Among 10 crystals of space group I4_1/amd, we seek a crystal whose minimum direct gap equals 6.7 eV to within 0.2 eV. Candidates are calculated one after the other with WC, using FLEUR MaX-R8.1. The structures used here are those obtained earlier by relaxation with PBEsol. The mean atomic mass of each candidate is already known and is listed in the following table.

```
candidate  mean atomic mass (u)
SnSiO4                     35.1
TiO2                       26.6
SiGe2                      57.8
ZrO2                       41.1
HfSiO4                     45.1
ScInN2                     46.9
HfZnN2                     68.0
MgHfN2                     57.7
SiO2                       20.0
Mg2NF                      20.4
```

In earlier results for crystals of space group I4_1/amd, the mean atomic mass and the minimum direct gap mostly move in opposite directions, a higher mean atomic mass corresponding to a smaller minimum direct gap. This trend directs the search. The first calculation, for HfSiO4, yields a minimum direct gap of 5.8 eV. Too low a result calls for a lower mean atomic mass. The candidate ZrO2, at 41.1 u, gives 4.1 eV. Contrary to expectation, the calculation for ZrO2 moves the result away from the target. The mean atomic mass is therefore not decisive by itself. The search is continued. Since the value is too low, the search moves to a lower mean atomic mass and takes Mg2NF (20.4 u), which yields 2.3 eV. The rule of thumb fails for Mg2NF, whose result moved away from the target. Factors other than the mean atomic mass evidently contribute, and further candidates are examined. Being below the target, the result points to a crystal with a lower mean atomic mass. For SiO2, with 20.0 u, the calculation gives 6.8 eV. The crystal sought has thereby been found, after four runs in total.